Calculations with r2SCAN in VASP are used to determine the biaxial strain in the (001) plane at which the Fermi velocity of TlAuSe2 (I-4m2) comes to 4.05 ×10⁵ m/s, within a tolerance of 0.01 ×10⁵ m/s. A run is possible at each of -1, -0.5, 0, +0.5 and +1 %, and these are the only settings we can use.

A first calculation at +1 % returns 3.90 ×10⁵ m/s. An extreme setting was used for the first run, and the value it produced is too low. This leaves settings on one side only, and the natural next step is 0 %. That run gives 3.96 ×10⁵ m/s. A linear estimate from the last two runs places the target at roughly -1.50 %, so the next run is at the nearest available setting, -1 %. It gives 4.05 ×10⁵ m/s. This meets the target of 4.05 ×10⁵ m/s within the tolerance, and so the search is finished.

All of the calculations mentioned above appear in the table below, listed in the order in which they were run.

```
strain (%)  mean Fermi velocity (×10⁵ m/s)
1                                     3.90
0                                     3.96
-1                                    4.05
```